The share of Ga replaced by Al that gives GaS (R-3m) a chosen gap between filled and empty levels

The gap between filled and empty levels of GaS (R-3m) should come to 1.908 eV, within 0.009 eV. The share of Ga replaced by Al that achieves this is sought with v2-sregTM in VASP 6.6.1. Structures come from an earlier relaxation with HSE06+D3. Runs are possible only at 0, 7.14, 12.5 and 25 %.

Run one: 12.5 %, giving 1.879 eV.
That is too low. One run cannot show which way to go, so a second one follows at 7.14 %. It gives 1.883 eV.
The change helped but did not suffice. At 0 %, further along, the value is 1.907 eV.
Here the search ends, since the result is within the tolerance.

Listed here in chronological order are all the runs just described.

```
share replaced (%)  gap between filled and empty levels (eV)
12.5                                                   1.879
7.14                                                   1.883
0                                                      1.907
```